We want the biaxial strain in the (111) plane at which ZnSe (zinc blende) has a lattice thermal conductivity at 300 K of 16.8 W/(m K), within 0.2 W/(m K). To find it, runs are made with PBEsol in GPAW 26.7.0. Calculations can be run only at the following settings: -1, 0, +1 and +2 %.

At 0 %, the starting point, the result is 20.2 W/(m K). Too high, then. Since one run alone does not indicate the direction, we make a second at +1 % and obtain 18.8 W/(m K).

Drawing a straight line through the last two results, we expect the target at about +2.4 %. The nearest setting we can use is +2 %. It gives 16.7 W/(m K). This is within the tolerance of the target, and the search is complete.

For reference, the runs are gathered below in the sequence in which they were performed.

```
strain (%)  lattice thermal conductivity at 300 K (W/(m K))
0                                                      20.2
1                                                      18.8
2                                                      16.7
```